### Setting the density of SiC (wurtzite) by means of pressure

The density of SiC (wurtzite) depends on the pressure. The aim is a value of 3.56 g/cm³, within 0.05 g/cm³. The runs use r2SCAN in the unnamed code. Calculations are available only at -2, -1, 0, 3, 7, 15, 30, 50, 75 and 100 GPa.

The starting point is 0 GPa. There the value is 3.22 g/cm³.

A result that is too low calls for a change of setting. The change is chosen because pressure raises the density. 7 GPa is taken next. It yields 3.32 g/cm³.

By a straight line through the last two results, the target lies at about 23.8 GPa. Of the available settings, 30 GPa is nearest. It yields 3.59 g/cm³.

The target of 3.56 g/cm³ is reached within the tolerance. The search ends after three runs.